We search 15 crystals that contain zirconium for a minimum direct gap of 2.634 eV within 0.100 eV, running LDA in VASP on one candidate after another.

Earlier calculations supply the formation energy for every candidate. The table collects these values.

| candidate | structure | formation energy (eV/atom) |
|---|---|---|
| MgZrInIr | F-43m | -0.547 |
| Zr2SiN4 | Pm | -1.425 |
| Sr3ZrHf2O9 | P4/mmm | -3.734 |
| ZrSiO4 | Cmmm | -3.290 |
| ZrSiO4 | P-4m2 | -3.021 |
| Sr2ZrHfO6 | Amm2 | -3.717 |
| ZrHfO4 | Cmmm | -3.868 |
| KLaZr2O6 | P4/mmm | -3.596 |
| Mg2ZrSnO6 | P4/mmm | -2.361 |
| CaZr2PbO6 | Pmm2 | -3.209 |
| BaZr2SnO6 | Pmm2 | -3.249 |
| ZrWO5 | I4mm | -2.830 |
| Zr3HfO8 | Pmm2 | -3.904 |
| Ca2ZrPbO6 | P4/mmm | -2.669 |
| Sr2ZrHfS2O4 | I4/m | -3.037 |

The choice draws on earlier results for crystals that contain zirconium: where the formation energy is higher, the minimum direct gap is mostly smaller.

The first candidate is Sr2ZrHfO6, with a minimum direct gap of 3.765 eV. To bring the value down, we pick a crystal with a higher formation energy, Ca2ZrPbO6 at -2.669 eV/atom. It gives 2.616 eV. That result matches the target within the tolerance, and this crystal is the one the search looks for.